This search covers 13 crystals that contain sulfur and looks for a mean nearest-neighbour distance of 3.1088 Å within 0.0100 Å, using rev-vdW-DF2 as implemented in CP2K 2026.2 for one candidate after another. We have the mean atomic mass for all candidates in hand. Here it is.

| candidate | structure | mean atomic mass (u) |
|---|---|---|
| GaCuS2 | I-42d | 49.35 |
| PdSO | R3m | 51.49 |
| Ge4Se3S | Pm | 69.94 |
| NbS2 | R3m | 52.34 |
| TaMoSe3S | P3m1 | 90.98 |
| NbS2Cl2 | C2/m | 45.59 |
| HfPtS4 | P2/m | 83.64 |
| Cd2HgS3 | Cmc2_1 | 86.93 |
| Pb4TeS3 | Pm-3m | 131.57 |
| HfPtTe2S2 | Pm | 115.48 |
| TiS2 | P6_3mc | 37.33 |
| ReMoS4 | Pmmn | 68.40 |
| NbW3Se3S5 | Pm | 86.80 |

Among crystals that contain sulfur, a higher mean atomic mass mostly goes with a larger mean nearest-neighbour distance, according to earlier results. This tells us where to look first. We begin with TiS2 and obtain 2.4244 Å. To bring the value up we choose a higher mean atomic mass: HfPtTe2S2 has 115.48 u and gives 2.5565 Å. That is too low, so next we take a crystal with a higher mean atomic mass: Pb4TeS3, whose mean atomic mass is 131.57 u. It gives 3.1094 Å. That meets the target of 3.1088 Å within the tolerance, and the search stops here.